Search over strain along [001] under uniaxial stress for Al2GaP3 (I-4m2). Target basal-plane lattice thermal conductivity at 300 K: 44.77 W/(m K) within 0.09 W/(m K). Each run is a PET-OMat-S calculation in UPET 0.3.1. The available settings are -0.8, 0, +0.8 and +1.6 %. No others can be run.

First setting 0 %. The value comes out as 46.12 W/(m K).

The value lies above the target. A second run at +1.6 % should show the direction. It gives 44.73 W/(m K).

The target was 44.77 W/(m K). This result is within the tolerance. No further runs are needed.

Interpolation between the runs puts exactly 44.77 W/(m K) at about +1.554 %.